This section identifies which of 11 crystals that contain oxygen reaches a minimum direct gap of 5.593 eV to within 0.200 eV. Each candidate is calculated in turn with G0W0@HSE06 in VASP. All structures used here were relaxed beforehand with HSE06.

The mean atomic mass of each candidate is already known and is listed below.

```
candidate           mean atomic mass (u)
Zr2TiSiO8 (Cmm2)                      32
Al2O3 (R-3c)                          20
NbBiO4 (P2/c)                         61
SnO2 (rutile)                         50
ZrHf2TiO8 (C2/m)                      52
La2MgGeO6 (R-3)                       47
TiSiO4 (F-43m)                        23
LaY2Sc3O9 (Cm)                        40
NbInO4 (P2/c)                         45
TiGeO4 (I-4)                          31
BaCaSn2O6 (P4/mmm)                    51
```

The choice of candidates follows a trend from earlier results for crystals that contain oxygen: a higher mean atomic mass mostly comes with a smaller minimum direct gap.

As the first candidate, TiGeO4 has a minimum direct gap of 7.759 eV.

Since the result exceeds the target, the next candidate has a higher mean atomic mass. This is NbInO4 (45 u), which gives 5.482 eV.

This crystal meets the target, and no further candidates are examined.